Pressure needed to reach a target mean nearest-neighbour distance for NbVS4 (Cmmm)

At which pressure does the mean nearest-neighbour distance of NbVS4 (Cmmm) reach 2.3075 Å, within 0.0020 Å? Calculations with LDA in SIESTA 5.4.2 answer this. Runs are possible only at 0, 2, 4 and 8 GPa.

With 8 GPa as the starting point, the value is 2.2765 Å.

So far the result is too low. Because pressure usually brings the atoms closer together, the search turns to 2 GPa. The run there gives 2.3072 Å. The target of 2.3075 Å is met within the tolerance, and the search is complete after two runs.